We look for a crystal with a maximum atomic spin moment of 0.81 μB, give or take 0.10 μB, among 9 crystals of space group P3m1. Each candidate is calculated in turn with PBEsol in VASP. The table below gives the volume per atom for each candidate, taken from earlier calculations.

```
candidate    volume per atom (Å³)
CoNi4Cu2Pt                  11.47
MnHgSe2                     26.62
Mn3Cu3BiSb2                 18.36
MnZnSe2                     23.53
TiAlCo8W2                   11.57
Cu4SiGeO8                   10.53
Ni2RhRu                     12.10
Zr3Mn8Si                    13.06
MnCdSe2                     26.36
```

For crystals of space group P3m1, earlier calculations show that the maximum atomic spin moment is mostly larger where the volume per atom is larger. We made use of this trend when choosing candidates.

1. Our first candidate, Ni2RhRu, gives a maximum atomic spin moment of 0.17 μB.
2. Too low, so we move to a larger volume per atom. The candidate Zr3Mn8Si has 13.06 Å³ and gives 0.67 μB.
3. To bring the value up, we take Mn3Cu3BiSb2, which has a larger volume per atom (18.36 Å³). This gives 3.92 μB.

After three runs, the search ends without a match. The results so far and the rule that guided the search both point to a wanted crystal with a volume per atom between 13.06 Å³ and 18.36 Å³, but none of the candidates not yet tried falls in that range. The closest result was that of Zr3Mn8Si, at 0.67 μB.